Among 9 films with (111) faces that contain platinum, the one with a surface energy of 1.68 J/m², within 0.05 J/m², was sought. The surface energy was calculated for one candidate at a time at the PBE level with VASP 6.6.1. The mean nearest-neighbour distance of each candidate, as known from earlier calculations, is listed in the following table.

```
candidate	crystal structure	film	mean nearest-neighbour distance (Å)
Ni3Pt(111)	Cu3Au type	6.3 Å	2.54
PtSn2(111)	fluorite	15.1 Å	2.80
AuPt3(111)	Cu3Au type	9.3 Å	2.81
Cu3Pt(111)	Cu3Au type	10.8 Å	2.61
K2PtBr6(111)	Fm-3m	6.1 Å	2.71
PdPt3(111)	Cu3Au type	6.9 Å	2.78
ScPt3(111)	Cu3Au type	4.6 Å	2.76
MnPt3(111)	Cu3Au type	6.8 Å	2.75
Fe3Pt(111)	Cu3Au type	8.6 Å	2.61
```

The choice of the next candidate was based on earlier results for films with (111) faces that contain platinum, according to which a larger mean nearest-neighbour distance is mostly accompanied by a lower surface energy.

Initially, PdPt3(111) was calculated, and its surface energy was found to be 1.52 J/m². The result lay below the target. Accordingly, a candidate with a smaller mean nearest-neighbour distance was selected, namely ScPt3(111) (2.76 Å), which gave 1.66 J/m². This crystal is therefore the one that was sought, and the search was ended.